Here the question is which of 12 crystals of space group Cc that contain nitrogen reaches a volume per atom of 16.8 Å³ within 0.1 Å³, answered by calculating one candidate at a time with PET-MAD-S 1.6 in UPET. For each candidate, the known mean atomic mass is given in the following table.

```
candidate   mean atomic mass (u)
GaAl3N4                    25.84
AlGa2N3                    34.74
Si5GeN8                    23.22
Si3Ge2SnN8                 32.88
HfSi2N4                    41.53
Si3Ge3N8                   29.59
YAlGaN3                    37.94
Si2GeN4                    26.40
Ga3P2N                     47.52
Ge2SiN4                    32.77
HfSi3Ge2N8                 37.15
Al2InN3                    35.13
```

For crystals of space group Cc that contain nitrogen, earlier results indicate that the volume per atom is mostly larger where the mean atomic mass is higher. This relation was used to choose candidates. For Al2InN3, the first candidate, the result is 11.9 Å³. Since the value falls short, a candidate with a higher mean atomic mass comes next. That is Ga3P2N (47.52 u), which gives 16.8 Å³. This matches 16.8 Å³ within the tolerance, and the search ends with this crystal.